### Which pressure gives Al2InP3 (P3m1) the lattice parameter c we want?

For Al2InP3 (P3m1), which pressure gives a lattice parameter c of 9.61 Å, within 0.01 Å? I find out by running PBE calculations in VASP. You can choose among 0, 2, 4, 6 and 8 GPa, since these are the settings at which runs can be done.

The first calculation is at 8 GPa. It gives 9.53 Å. The current result is too low. I use the fact that pressure usually shortens the lattice parameters to choose the side, and run 6 GPa. The result is 9.59 Å.

I moved in the right direction but fell short, so the next run is at 4 GPa, further on. It gives 9.65 Å. No setting reaches the target within the tolerance. The neighbouring settings 4 GPa and 6 GPa give results on either side of 9.61 Å, but neither is close enough. The closest is 6 GPa, with 9.59 Å. A straight line between the two results reaches 9.61 Å at about 5.3 GPa.